Finding the share of W replaced by Mo that gives WO3 (P6/mmm) a chosen shear modulus

We want the share of W replaced by Mo at which WO3 (P6/mmm) has a shear modulus of 123 GPa, within 1 GPa. To find it, runs are made with r2SCAN in the unnamed plane-wave code. A run may be requested at 0, 33.3, 66.7 and 100 %, but not at any other setting.

Starting at 100 %, we obtain 112 GPa.

With the first run already at an end of the range and its value too low, there was just one direction left to go. Moving that way to 33.3 % gave 119 GPa.

The last step helped but did not reach the target. The next run, further along at 0 %, gives 123 GPa.

The result falls within the tolerance, so no further runs are needed. In all, three runs were made.